## Which of the crystals that contain carbon has the minimum direct gap we want

The question is which of 11 crystals that contain carbon has a minimum direct gap of 1.76 eV, within 0.10 eV. I calculated the minimum direct gap for one candidate at a time, with r2SCAN in GPAW. The candidates and their known mean atomic mass:

```
candidate	structure	mean atomic mass (u)
Ca4CBr4	I4/mmm	55
CsCdHCO3	P-6m2	44
MgC2	C2/c	16
CuCN	P6mm	30
CaC2	C2/m	21
MgC2	I4/mmm	16
Si7GeC8	P3m1	23
Tl2CO3	C2/m	78
TiSi3C4	P-4m2	23
MgSb2C2	P-3m1	58
NaCNO	R3m	16
```

For crystals that contain carbon, earlier results link the two properties in opposite directions. Those with a higher mean atomic mass mostly have a smaller minimum direct gap. I picked candidates on that basis.

Si7GeC8 came first. Its minimum direct gap is 3.72 eV. The value is too high. Next came Ca4CBr4, with a higher mean atomic mass of 55 u. That gives 0.56 eV. The linear estimate from the last two results points to a mean atomic mass near 43 u. The closest remaining candidate is CsCdHCO3, with 44 u. Its result is 1.21 eV. Joining the last two results with a straight line, the target falls at a mean atomic mass of about 35 u. Of the remaining crystals, CuCN is closest, at 30 u. It gives 1.77 eV. That settles it, after four runs in total.